At which share of P replaced by As does the mean nearest-neighbour distance of AlP (zinc blende) reach 2.3840 Å, within 0.0050 Å? To answer this I ran calculations with PBE in ABINIT. Please keep in mind that the runs are restricted to 0, 25, 50, 75 and 100 %.

The calculation at 25 %, the first of the series, gave 2.4018 Å. The result is too high, but a single run cannot indicate the direction. A second run at 0 % gave 2.3853 Å. As this is within the tolerance, no further runs were needed. The search took two runs in total.